# Tuning the mean nearest-neighbour distance of GaIn3As4 (Pmm2) through the share of As replaced by Sb

The share of As replaced by Sb is varied until the mean nearest-neighbour distance of GaIn3As4 (Pmm2) lies within 0.0200 Å of 2.6761 Å. The mean nearest-neighbour distance is obtained with PBEsol in VASP. Only the settings 0, 12.5, 50, 75 and 100 % are available for calculation.

The search starts at 50 %, which gives 2.6172 Å. This value is too low. One run does not show which way to move, so a second run is made at 12.5 %. It gives 2.5596 Å. A linear estimate gives about 88 %. The nearest setting that can be used is 100 %. It gives 2.7394 Å. From a straight line through the last two results, the target lies at about 69 %. The next run is at 75 % and gives 2.6365 Å. The search stops at the neighbouring settings 75 % and 100 %. The target of 2.6761 Å lies between the two results. Neither of them is within the tolerance. We report 75 % as the closest, with 2.6365 Å. A straight-line estimate between the two gives about 85 %.